At which biaxial strain in the (0001) plane does the density of ZnO (wurtzite) come to 5.81 g/cm³, within 0.01 g/cm³? Calculations with rigid-ion Morse, run in LAMMPS, are used to answer this. Calculations are possible at -2.25, -1.5, -0.75 and 0 % and at no other setting.

A first run at -2.25 % gives 5.92 g/cm³. So far the result is too high. It is known that stretching a crystal usually lowers its density. The next setting was therefore -1.5 %, which gave 5.88 g/cm³. A straight line through the two latest results meets the target at about -0.19 %. The setting 0 % is taken as nearest and gives 5.81 g/cm³. This result lies within the tolerance, so no further runs are needed. Total: three runs.